We want to find the pressure at which TiNbC2 (P4/mmm) has a maximum zone-centre phonon frequency without LO shift of 604.3 cm⁻¹, to within 0.7 cm⁻¹. The calculations use PBE in VASP 6.6.1. Only the settings 0, 1.5, 3 and 4.5 GPa can actually be computed here.

We start at 4.5 GPa and get 609.1 cm⁻¹. We started at the edge of the range and landed too high. From here the search can only go one way, so we try 3 GPa. This gives 604.3 cm⁻¹. This lands close enough to 604.3 cm⁻¹, and we stop.